### Which of the point defects in crystals that contain mercury has the wanted change in volume per atom

The target was a change in volume per atom of 1.370 %, within 0.200 %, and the candidates were 16 point defects in crystals that contain mercury. I calculated them one at a time with SevenNet-0 in SevenNet 0.13.0. I started from the distance to the site's neighbours values that earlier calculations had produced for the candidates:

```
candidate    crystal structure                      defect  mean distance to neighbours (Å)
GaCuHg2S4                  I-4                      10% Ag                             2.56
Cd2HgTe3                    Pm  Zn-doped, cell of 24 atoms                             2.72
Zn3Hg2Se3S2                R3m  Ga-doped, cell of 30 atoms                             2.38
Cd4HgS5                    R3m  Cl-doped, cell of 30 atoms                             2.87
Zn4HgS5                    R3m  As-doped, cell of 30 atoms                             2.49
CdHg5S6                     Pm                      20% Al                             2.35
HgTe               zinc blende                       25% I                             3.13
CaHg                 CsCl type  Ag-doped, cell of 32 atoms                             3.27
MgZn3Hg2Te6                 Cm                    8.33% As                             2.56
ZnCdHg2Te4                Pmm2  Ga-doped, cell of 32 atoms                             2.72
Zn3CdHg4Te8                R3m  Au-doped, cell of 48 atoms                             2.72
Mg3ZnHg2S6                P3m1  Li-doped, cell of 36 atoms                             2.41
HgCdTe2                    R3m  In-doped, cell of 28 atoms                             2.88
Cd3Hg4Te7                  R3m                     14.3% P                             2.64
Mg2HgSeS2                 P3m1  Br-doped, cell of 24 atoms                             2.89
Zn2Cd3HgS6                  Cm  Mg-doped, cell of 36 atoms                             2.46
```

In earlier results for point defects in crystals that contain mercury, the change in volume per atom was mostly larger when the distance to the site's neighbours was larger, which I used to pick the next candidate.

1. The first candidate was Zn-doped Cd2HgTe3, and its change in volume per atom came out as −1.730 %.
2. The result fell short, so the next pick was HgTe with 25% I, which has a larger distance to the site's neighbours (3.13 Å). That gave 3.848 %.
3. A linear estimate from the previous two results put the target at a distance to the site's neighbours near 2.95 Å. Next was Br-doped Mg2HgSeS2, whose distance to the site's neighbours of 2.89 Å was the closest left, and it came out at 1.274 %.

That was within the tolerance of the target, so this crystal was the one I was looking for.